This entry seeks the pressure at which Ta2Nb3N5 (C2/m) has a lattice parameter c of 7.4602 Å. A deviation of 0.0060 Å is accepted. The runs use PBEsol in the unnamed code. Only the settings 0, 4, 8, 12 and 16 GPa are available for runs.

At 12 GPa the result is 7.4906 Å.

The value so far is too high. It is known that pressure usually shortens the lattice parameters. The next setting is chosen on the side this points to. That setting is 16 GPa. It gives 7.4639 Å.

The tolerance is met. The search is complete after two runs.